Here the question is which of 12 films with (100) faces reaches an ionisation energy of 8.87 eV, within 0.20 eV. The candidates are calculated with r2SCAN in VASP, one at a time.

The table below lists the mean nearest-neighbour distance of each candidate, taken from earlier calculations.

```
candidate,crystal structure,film,mean nearest-neighbour distance (Å)
LiC(100),Immm,9.1 Å,1.71
CdAg2SiTe4(100),I-42m,12.5 Å,2.61
KCdSb(100),P4/nmm,19.2 Å,3.13
SiO2(100),C222_1,4.3 Å,1.62
Sr2HfSnO6(100),I4/m,5.7 Å,2.08
K2S3(100),Cmc2_1,14.3 Å,2.51
PbO2(100),rutile,7.5 Å,2.14
AlGa2Sb3(100),I-4m2,4.4 Å,2.61
SiGeO4(100),Cmmm,6.1 Å,1.74
YSc2In3N6(100),C2/m,20.9 Å,2.28
Sc5InN6(100),C2/m,9.6 Å,2.12
Ga2InSbAs2(100),Imm2,6.3 Å,2.51
```

Earlier results for films with (100) faces show that those with a larger mean nearest-neighbour distance mostly have a lower ionisation energy, and this guides the choice of candidates.

Our first choice is AlGa2Sb3(100), and its ionisation energy turns out to be 5.16 eV. That is too low, so the next candidate should have a smaller mean nearest-neighbour distance: LiC(100), at 1.71 Å. It gives 6.24 eV. As the value falls short of the target, a crystal with a smaller mean nearest-neighbour distance is chosen next. This is SiO2(100), at 1.62 Å, and the result is 8.77 eV. With this result the search ends: this crystal is the one that was looked for.